Solution: a crystal among crystals that contain zirconium with a set density of states near the Fermi level

Among 12 crystals that contain zirconium, we look for one with a density of states near the Fermi level within 0.020 states/eV per atom of 0.262 states/eV per atom. Calculations with optB88-vdW in SIESTA are run for one candidate at a time. All crystal structures had first been relaxed with PBE, and the calculations start from these. For all candidates, the mean atomic mass is known in advance:

| candidate | structure | mean atomic mass (u) |
|---|---|---|
| Zr2Ni2IrRuSi4 | C222 | 71 |
| ZrHf2TiN4 | P2/m | 69 |
| Zr3CN2 | Immm | 52 |
| Zr3AlN | Cmcm | 63 |
| Zr3VN | Cmcm | 68 |
| ZrNbZn2 | Amm2 | 79 |
| ZrSi | Pnma | 60 |
| ZrB2 | P6/mmm | 38 |
| ZrTa3Si4 | Pmm2 | 93 |
| Sr2ZrRuO6 | I4/m | 46 |
| ZrMoCN | R3m | 53 |
| Zr3ZnN | Cmcm | 71 |

For crystals that contain zirconium, earlier results show that mean atomic mass and density of states near the Fermi level mostly rise together: a higher mean atomic mass usually means a higher density of states near the Fermi level. The choice follows from this.

For the first candidate, ZrNbZn2, the calculation gives 1.148 states/eV per atom.

Too high. A lower mean atomic mass should help, so the next candidate is ZrB2, with a mean atomic mass of 38 u. It gives 0.100 states/eV per atom.

A straight line through the last two results puts the target at a mean atomic mass of about 44 u. Among the remaining candidates, Sr2ZrRuO6 comes nearest, with 46 u, and gives 0.277 states/eV per atom.

The search is therefore complete after three runs, and this crystal is the answer.